Calculations with GFN1-xTB in tblite were used to find the share of N replaced by C at which Ti2N (I4_1/amd) has a lattice parameter c of 8.5346 Å, within 0.0070 Å. Runs can be performed at 0, 25, 50, 75 and 100 %, and at no other setting.

The first run, at 100 %, gave 8.6241 Å.

Starting at the limit of the range, the first run gave too high a value. The remaining settings all lie on one side of it. Of these, 75 % comes next. Its run gives 8.5829 Å.

From the last two runs, a linear estimate puts the target at about 46 %. The run at the nearest setting, 50 %, yielded 8.5334 Å.

This lies within the tolerance of the target value. No further runs are needed.